### The band gap of Y2Sc3N5 (C2/m) as a function of share of Y replaced by Ga: locating a target value

At what share of Y replaced by Ga does the band gap of Y2Sc3N5 (C2/m) reach 1.048 eV, to within 0.050 eV? We answer this with LDA calculations in FLEUR. We take the structures as relaxed with PBEsol, a separate method from the one behind the tabulated values. Since calculations could be done at 0, 25, 50, 75 and 100 % only, the question must be answered among these values.

The search opens with a run at 75 %, which gives 0.759 eV. We are below the target, but one result is not enough to fix the direction. A run at 25 % gives 0.219 eV. That moved us away from the target, so we go to the other side, to 100 %, and obtain 1.034 eV. We have thus reached 1.048 eV within the tolerance, and the search finishes here.